### ZrC (rock salt): determination of the biaxial strain in the (001) plane required for a specified phonon-limited resistivity at 300 K

We require the biaxial strain in the (001) plane that brings the phonon-limited resistivity at 300 K of ZrC (rock salt) to 16.55 μΩ cm (tolerance 0.40 μΩ cm). Runs were made with the unnamed code at the r2SCAN level. Calculations can only be run at the following settings: -1.5, 0, +1.5 and +3 %.

A first calculation at 0 % yields 18.14 μΩ cm. That is too high. To establish the direction, a second run at +1.5 % was made, giving 20.45 μΩ cm.

A straight line through the last two runs suggests -1.0 %. The nearest setting that can be used is -1.5 %, giving 16.53 μΩ cm. The result is within tolerance of the target of 16.55 μΩ cm, and the search closes here.